To find the crystal among 12 crystals that contain indium whose volume per atom is 11.26 Å³, within 0.70 Å³, the candidates were calculated one by one with CP2K 2026.2 at the LDA level.

Since the mean atomic mass is already available for every candidate, it is given in the following table.

| candidate | mean atomic mass (u) |
|---|---|
| ScInGe2Te5 (P-3m1) | 105 |
| Sc2AlGa4InAs8 (Pm) | 69 |
| GaInBiAs (R3m) | 117 |
| In2PN (R-3m) | 69 |
| GaIn2SbAs2 (Imm2) | 95 |
| Ga2InAs3 (Imm2) | 80 |
| InB7N8 (Pmm2) | 19 |
| In2Te2S (R3m) | 103 |
| Al3Ga2InN6 (P31m) | 35 |
| AlGa2InPN3 (Pm) | 44 |
| In5As3N2 (C2) | 83 |
| Ga3InAsP3 (P3m1) | 61 |

Among crystals that contain indium, previous results suggest that when the mean atomic mass is higher, the volume per atom is mostly larger too, so this relation was used to select candidates.

The first calculation was done for Ga2InAs3, and the result is 23.91 Å³. The result is too high, which points to a lower mean atomic mass. The next candidate is therefore InB7N8, with a mean atomic mass of 19 u, and it gives 9.99 Å³. A linear estimate from the last two results places the target near a mean atomic mass of 25 u. Among the candidates left, Al3Ga2InN6 is closest at 35 u, and its result is 11.30 Å³. Since this result lies within the tolerance, this crystal is the one being looked for, and the search was complete after three runs.